### The surface energy of WSi2 (P6_222) as a function of thickness of a film with (0001) faces

At which thickness of a film with (0001) faces does the surface energy of WSi2 (P6_222) reach 1.662 J/m², within 0.007 J/m²? We answered this with calculations using PET-OMat-S in UPET 0.3.1. Calculations are available only at 6.6, 8.9, 11.1 and 13.3 Å, so the answer is limited to these settings.

The first run, at 11.1 Å, gives 1.617 J/m². As the result is too low and the direction is not yet known, a second run at 6.6 Å followed, giving 1.746 J/m². Since the results at 6.6 Å and 11.1 Å bracket the target, the next run was at 8.9 Å, in between. It gives 1.661 J/m². The result falls within the tolerance, so no further runs are needed. In total the search took three runs.

All of these runs are collected in the following table in the order in which they were carried out.

| thickness (Å) | surface energy (J/m²) |
|---|---|
| 11.1 | 1.617 |
| 6.6 | 1.746 |
| 8.9 | 1.661 |